The electron affinity of films that contain sulfur: a targeted search

Calculations with PBEsol in Quantum ESPRESSO 7.5 are used to identify which of 11 films that contain sulfur has an electron affinity of 4.12 eV, within 0.09 eV. The candidates are treated one at a time. The table below gives, for each candidate, the band gap from earlier calculations.

```
candidate        crystal structure    film  band gap (eV)
TlBiS2(11-20)                 R-3m   4.1 Å           1.85
Be2Cd3TeS4(100)              I-4m2   3.9 Å           1.29
Al2S3(0001)                   R-3c   8.2 Å           2.35
Pb6Te3Se2S(010)               C2/m  19.9 Å           0.37
AgPS3(010)                    C2/m  10.1 Å           1.45
CaPbS2(11-20)                 R-3m   4.1 Å           2.64
Pb2SeS(11-20)                 P3m1  10.4 Å           0.39
Zn5SeS4(010)                    Cm   7.7 Å           2.34
MgHg4S5(100)                 I-4m2   6.2 Å           0.83
La2SO2(11-20)                P-3m1   8.0 Å           2.51
ZnS(10-10)                  P6_3mc  10.9 Å           1.00
```

In earlier results for films that contain sulfur, the band gap and the electron affinity mostly move in opposite directions: a larger band gap goes with a smaller electron affinity. This is used to select candidates.

1. The search begins with Pb6Te3Se2S(010), which gives 4.28 eV.
2. The result lies above the target. Moving to a larger band gap, the next candidate is Pb2SeS(11-20), at 0.39 eV, and it gives 4.10 eV.

This crystal is therefore the one sought, and the search ends.